Searching among crystals that contain silicon for a given maximum zone-centre phonon frequency without LO shift

The task is to find, among 13 crystals that contain silicon, a crystal whose maximum zone-centre phonon frequency without LO shift is 731.34 cm⁻¹ within 20.00 cm⁻¹. Each candidate is calculated in turn with PET-MAD-S 1.6, using UPET 0.3.1. From earlier calculations, the mean nearest-neighbour distance of each candidate is already known, as listed below.

```
candidate,structure,mean nearest-neighbour distance (Å)
SiGe,Amm2,2.381
ZrTi3Si3Ge,Pm,2.526
WSi2,P6_222,2.559
ZnSiO3,R3c,1.816
VMoSi3Ge,Amm2,2.576
TiNbSi2Ge2,F222,2.580
Ta2Mo2Si7Ge,P4mm,2.602
PdPtSiGe,Pmc2_1,2.466
AgSiPb,P6_3/mmc,2.906
LaTiSi2,Pmc2_1,2.601
ZnAgSi,P-6m2,2.572
SiGePb2O8,C2/m,1.877
LaSi2,I4_1/amd,2.620
```

For crystals that contain silicon, earlier results indicate that the maximum zone-centre phonon frequency without LO shift is mostly lower where the mean nearest-neighbour distance is larger. We let this steer the search.

Starting with PdPtSiGe, the calculation gives 340.80 cm⁻¹. The target has not been reached, and so the next choice is SiGePb2O8, with a smaller mean nearest-neighbour distance (1.877 Å). This gives 765.18 cm⁻¹. Too high, so a larger mean nearest-neighbour distance is wanted. We take SiGe (2.381 Å), which yields 467.05 cm⁻¹. Taking the results so far together with the rule that has guided the search, the crystal we are looking for should have a mean nearest-neighbour distance between 1.877 Å and 2.381 Å. None of the candidates not yet tried falls within that range, so the search ends here. The closest result was that of SiGePb2O8, at 765.18 cm⁻¹.